The task was to determine at which biaxial strain in its plane Bi3SbTe6 (single layer) has a minimum direct gap of 1.788 eV to within 0.004 eV. I answered it with GLLB-SC runs in GPAW. The geometries come from a prior relaxation with PBEsol. I can only run calculations at the following settings: 0, +0.5, +1 and +2 %.

I began with a run at 0 %, which gave 1.832 eV. I started at the end of the available range and got a value that was too high. That leaves only the settings on one side, and I continued with +1 %, which gave 1.780 eV. I chose +0.5 %, which lies between 0 % and +1 %, because the target falls between their results. It gave 1.798 eV. I found no setting that gives 1.788 eV within the tolerance. The settings +0.5 % and +1 % are adjacent, and their results lie on either side of the target without reaching it. Of the two, +1 % comes closest with 1.780 eV. Interpolating linearly, the target would be reached at about +0.78 %.